### Screening crystals of space group C2/m for a target transverse speed of sound

This search covers 10 crystals of space group C2/m. The target transverse speed of sound is 1.97 km/s, with a tolerance of 0.20 km/s. One candidate at a time is calculated with PET-MAD-S 1.6+D3(BJ), using UPET. Earlier calculations give the mean nearest-neighbour distance of each candidate. The table lists them.

| candidate | mean nearest-neighbour distance (Å) |
|---|---|
| Sc5GaN6 | 2.1932 |
| Y2Sc2InN5 | 2.2674 |
| Sc5InN6 | 2.2257 |
| YSc5N6 | 2.2310 |
| NaIn2AgS4 | 2.6727 |
| Sc5AlN6 | 2.1687 |
| Sb2Te2Se | 2.8890 |
| Zn2Cd2SiGeS8 | 2.3662 |
| Rb5KF6 | 2.7304 |
| Cs2NbW2SbO12 | 2.0526 |

We use a rule from earlier results for crystals of space group C2/m. In these crystals, the transverse speed of sound mostly falls as the mean nearest-neighbour distance rises. So a larger mean nearest-neighbour distance points to a lower transverse speed of sound.

First, Sc5InN6 is calculated. Its transverse speed of sound is 5.41 km/s. The result is too high. The search moves to a larger mean nearest-neighbour distance. The next candidate is Rb5KF6, at 2.7304 Å. It yields 2.01 km/s. This crystal meets the target within the tolerance. No further candidates are needed.